### Searching crystals of space group P2_1/c for a chosen volume per atom

Which of 11 crystals of space group P2_1/c has a volume per atom of 15.69 Å³, within 0.40 Å³? The volume per atom is calculated with PBEsol in GPAW 26.7.0, one candidate at a time.

Each candidate comes with a known mean atomic mass:

```
candidate,mean atomic mass (u)
PbSe2O5,55.64
TiMnS4,38.51
SrMgO4,29.32
Ti2SiGe,49.11
NiIrGe2,99.04
WSe3,105.19
TaFeO4,50.13
Cu2BiS3,72.04
ScOF,26.65
ZrSnO4,45.66
PdSeS,72.48
```

In earlier results for crystals of space group P2_1/c, those with a higher mean atomic mass mostly had a larger volume per atom. This rule shapes which candidate comes next. Starting with Ti2SiGe, we get 15.08 Å³. That is too low, so the next candidate should have a higher mean atomic mass. The choice is TaFeO4, whose mean atomic mass is 50.13 u. It gives 11.20 Å³. The result for TaFeO4 moved away from the target, against the rule of thumb. So the mean atomic mass is not all that counts. The search goes on. A higher mean atomic mass should raise the result, so PdSeS (72.48 u) is calculated next, giving 19.70 Å³. The last two results define a straight line. It reaches the target at a mean atomic mass of roughly 61.94 u. PbSe2O5, at 55.64 u, is the nearest candidate left, and it gives 15.45 Å³. The result falls within the tolerance. This is the crystal the search set out to find.